### Which of the crystals of space group R3m has the band gap we want

Which of these 12 crystals of space group R3m has a band gap of 0.95 eV, within 0.06 eV? We find out by calculating band gap for one candidate after another with PBE in ABINIT. For the structures, we started from ones relaxed with PBEsol.

For guidance, this is the known mean atomic mass of each candidate:

| candidate | mean atomic mass (u) |
|---|---|
| B2PN | 16.7 |
| Hg2SeS | 128.1 |
| Hf2Nb2VC5 | 65.4 |
| Y2ScGaN4 | 43.6 |
| W2Si3C5 | 51.2 |
| Si4Ge5Pb | 68.3 |
| AlBPN | 20.7 |
| ScInN2 | 46.9 |
| YAlB2N4 | 24.2 |
| MgGaInO4 | 39.0 |
| Cd5Te4S | 110.5 |
| ZrSiC2 | 35.8 |

Here's a helpful pattern: among crystals of space group R3m, the mean atomic mass and the band gap tend to move in opposite directions. A higher mean atomic mass mostly means a smaller band gap. The first candidate is YAlB2N4, which gives 1.59 eV. The value being too high, the search turns to W2Si3C5, which has a higher mean atomic mass (51.2 u). Its calculated value is 0.00 eV. Fitting a straight line through the last two results, we'd want a mean atomic mass of roughly 35.1 u. ZrSiC2 comes closest among the rest at 35.8 u. It gives 0.99 eV. So this is the crystal we were looking for.